Finding the biaxial strain in the (0001) plane that gives InN (wurtzite) a target volume per atom

This page tracks a search for the biaxial strain in the (0001) plane that brings the volume per atom of InN (wurtzite) to 16.539 Å³ within 0.020 Å³, with each run done in UPET 0.3.1 at the PET-OMat-S level. Runs are only possible at the following settings: 0, +0.75, +1.5 and +2.25 %.

The first run, at +1.5 %, gives 16.396 Å³.

Our current value is too low. Physics points the way here: stretching a crystal usually gives it more volume. Following that, we moved to +2.25 % and obtained 16.549 Å³. With that, the result sits within the tolerance of the target, and the search closes after two runs.